This section searches 11 films that contain silicon for one whose minimum direct gap is 2.6 eV, within 0.2 eV. Each candidate is calculated separately with r2SCAN in the unnamed plane-wave code. For each candidate, the mean nearest-neighbour distance has been determined in earlier calculations:

| candidate | crystal structure | film | mean nearest-neighbour distance (Å) |
|---|---|---|---|
| SnSiO4(010) | Cmmm | 15.9 Å | 1.84 |
| Th5Si5S4O16(110) | – | 13 Å, S at the surface | 1.83 |
| ThHfSi2O8(100) | I-4m2 | 10.3 Å | 1.73 |
| Si2N2O(110) | Cmc2_1 | 4.7 Å | 1.63 |
| Cd2SiSnP4(100) | I-4 | 5.8 Å | 2.36 |
| CdSiBi2(110) | I-42d | 9.2 Å | 2.72 |
| Si7C(010) | Cm | 3.6 Å | 2.03 |
| Cs2SiF6(110) | Fm-3m | 12.5 Å | 2.00 |
| SiGeSnN4(010) | P2_1/m | 6.3 Å | 1.76 |
| SiC(100) | C2/m | 10.0 Å | 1.72 |
| CdSiP2(110) | I-42d | 6.0 Å | 2.28 |

Previous results for films that contain silicon show mean nearest-neighbour distance and minimum direct gap varying in opposite directions in most cases, those with a larger mean nearest-neighbour distance having a smaller minimum direct gap. This was used to direct the search.

The search begins with Si2N2O(110), which gives 4.1 eV.

This result is too high, so a crystal with a larger mean nearest-neighbour distance is taken next: SnSiO4(010), with 1.84 Å. It gives 2.3 eV.

The straight line through the two latest results indicates a mean nearest-neighbour distance of about 1.80 Å. Among those left, Th5Si5S4O16(110), at 1.83 Å, is nearest. It yields 2.5 eV.

As the result lies within the tolerance, the search ended with this crystal.